**Strain along [11-20] under uniaxial stress as a control parameter for the volume per atom of Zr2HfSe3S3 (P3m1)**

At which strain along [11-20] under uniaxial stress does the volume per atom of Zr2HfSe3S3 (P3m1) reach 22.91 Å³, within 0.04 Å³? This section answers the question with rev-vdW-DF2 calculations in VASP 6.6.1. Calculations are available only at -4.5, -3, -1.5 and 0 %.

At 0 %, the starting point, the value is 23.63 Å³. It is known that stretching a crystal usually gives it more volume. Given a result that is too high, the search continued with −1.5 %, which gave 23.41 Å³.

From a linear estimate through the last two points, the target lies at about −4.9 %. The next run therefore uses −4.5 % and gives 22.92 Å³. The value falls within the tolerance, which ends the search after three runs.